Using VASP and PBE, we look for the thickness of a film with (11-20) faces at which the calculated electron affinity of In2SbP (P3m1) equals 3.594 eV, allowing a deviation of 0.040 eV. The calculations in this exercise can only be run at the following settings: 4.4, 8.9, 13.3 and 17.8 Å.

At 13.3 Å, where we start, the calculation gives 4.185 eV. The value lies above the target. Since one run does not show the direction, we try 17.8 Å next, which gives 4.308 eV. The direction was wrong, so we move to the other side, to 8.9 Å. The result is 3.962 eV. The direction was right, the distance too small. Going on to 4.4 Å, we get 3.583 eV. This lies within the tolerance of the target, so the search ends here.